This search looks for the biaxial strain in the (100) plane that gives W4SeS7 (Cm) a mean nearest-neighbour distance of 2.403 Å, within 0.001 Å. Each run is a calculation with PBE+D3(BJ) in GPAW 26.7.0. The calculations could be run only at -3.6, -2.4, -1.2 and 0 %.

The search begins at -1.2 %, which gives 2.410 Å.
The result is too high. Basic physics says that stretching a crystal usually moves its atoms apart. This makes -2.4 % the sensible next setting. It returns 2.403 Å.
This meets the target closely enough, and the search ends.